# The Debye temperature of crystals of space group P3m1 that contain carbon and a search for a chosen value

In this part I wanted to find out which of 9 crystals of space group P3m1 that contain carbon has a Debye temperature of 633 K, within 20 K. I calculated the Debye temperature for one candidate at a time with GFN1-xTB in tblite 0.8.0. I started from earlier calculations of the mean nearest-neighbour distance, which I collected for all candidates in this table:

| candidate | mean nearest-neighbour distance (Å) |
|---|---|
| Si9Ge2PbC12 | 1.945 |
| Si7SnC8 | 1.936 |
| Ge3C | 2.182 |
| GeSiC2 | 1.959 |
| Si5PbC6 | 1.942 |
| GeC | 2.003 |
| SiC2 | 1.714 |
| SiC7 | 1.579 |
| Si7GeSnC7 | 1.969 |

For crystals of space group P3m1 that contain carbon, earlier results suggest that the Debye temperature is mostly lower when the mean nearest-neighbour distance is larger. I used this rule to pick candidates. I started with Ge3C, which gave 313 K. Because the result was too low, I looked for a smaller mean nearest-neighbour distance and chose GeC at 2.003 Å. I got 624 K. So this is the crystal I was searching for, and I stopped at this point.